**Strain along [001] under uniaxial stress as a control on the mean nearest-neighbour distance of MnCu7Sb4 (Amm2)**

I now ask what strain along [001] under uniaxial stress brings the mean nearest-neighbour distance of MnCu7Sb4 (Amm2) to 2.599 Å, allowing a tolerance of 0.002 Å. To find out, I carried out a series of PET-OMat-S calculations in UPET 0.3.1. Calculations are available only at the following settings: -2, -1, 0, +1 and +2 %.

A first calculation at +2 % yields 2.643 Å.
The search has so far produced a value that is too high. As stretching a crystal usually moves its atoms apart, the setting to try next is +1 %. Its result is 2.632 Å.
The straight line through the previous two results meets the target near -2.0 %. I chose -2 % as the closest setting and obtained 2.600 Å.
The search ends at -2 % with 2.600 Å, within tolerance of the target, after three runs.